Which of these 11 crystals that contain zirconium has an elastic constant C11 of 262.2 GPa, within 7.0 GPa? To find out, we calculate the elastic constant C11 candidate by candidate, with MACE-MPA-0 in MACE 0.3.16. The following table gives the volume per atom for each candidate, as obtained in earlier calculations.

| candidate | structure | volume per atom (Å³) |
|---|---|---|
| YZr2Hf | P3m1 | 24.90 |
| ZrNiO3 | R-3 | 11.82 |
| KLaZr2O6 | P4/mmm | 14.55 |
| ZrSi5Ge2C4 | R3 | 14.05 |
| NaZr2BiO6 | R3 | 14.23 |
| Ba3ZrNb2O9 | P-3m1 | 14.68 |
| ZrAl2PbO6 | P4/mmm | 10.55 |
| ZrTaCN | P3m1 | 11.73 |
| ZrHfSi2O8 | I-4m2 | 11.18 |
| Zr5As3C2 | R-3m | 17.16 |
| Sr2ZrSnO6 | P4/m | 14.08 |

Among crystals that contain zirconium, a larger volume per atom has mostly gone together with a lower elastic constant C11 in earlier results. This helps us decide which candidate to try next. The calculation for ZrSi5Ge2C4 comes first and gives 184.5 GPa. This is too low, so we turn to a crystal with a smaller volume per atom: ZrHfSi2O8, whose volume per atom is 11.18 Å³. It gives 367.4 GPa. From a linear estimate based on the last two runs, the target should lie at a volume per atom near 12.83 Å³. The closest candidate left is ZrNiO3, with 11.82 Å³. Its result is 265.7 GPa. That matches the target of 262.2 GPa, so this is the crystal we wanted, and the search is complete after three runs.